Which pressure gives MgGeO3 (I4/mcm) the lattice parameter a we want

This search looks for the pressure that gives MgGeO3 (I4/mcm) a lattice parameter a of 5.1199 Å, within 0.0040 Å. All runs use rigid-ion Morse in LAMMPS. The available settings are 0, 2.5, 5, 7.5 and 10 GPa, and no others can be run.

Starting at 7.5 GPa, we get 5.1400 Å. The value so far is too high. Since pressure usually shortens the lattice parameters, the next setting to try is 10 GPa, and it gives 5.1201 Å. This is close enough to the target of 5.1199 Å, which ends the search after two runs.